The task: find, among 12 crystals of the CsCl type, a crystal whose elastic constant C44 equals 24.3 GPa to within 3.0 GPa. PET-OMAD-S calculations in UPET 0.3.1 handle one candidate at a time.

From earlier calculations we already know the mean nearest-neighbour distance of every candidate. The table collects these values.

\begin{tabular}{lr}
\hline
candidate & mean nearest-neighbour distance (Å) \\
\hline
YAg & 3.101 \\
LaAg & 3.261 \\
CaCd & 3.262 \\
LaCd & 3.354 \\
LaMg & 3.392 \\
SrMg & 3.572 \\
BeCu & 2.308 \\
LaAu & 3.228 \\
HfOs & 2.792 \\
ScAu & 2.904 \\
InRh & 2.761 \\
YIn & 3.209 \\
\hline
\end{tabular}

To choose candidates, we use a trend from earlier results: among crystals of the CsCl type, a larger mean nearest-neighbour distance mostly comes with a lower elastic constant C44. The first candidate is InRh, and its elastic constant C44 comes out as 80.6 GPa. The value lies above the target, so the next candidate has a larger mean nearest-neighbour distance: CaCd at 3.262 Å, giving 29.9 GPa. A linear estimate from the last two results suggests a mean nearest-neighbour distance of roughly 3.317 Å. The closest remaining candidate is LaCd (3.354 Å), which yields 24.3 GPa. With this the target 24.3 GPa is reached, and this crystal is our answer. The search uses three runs.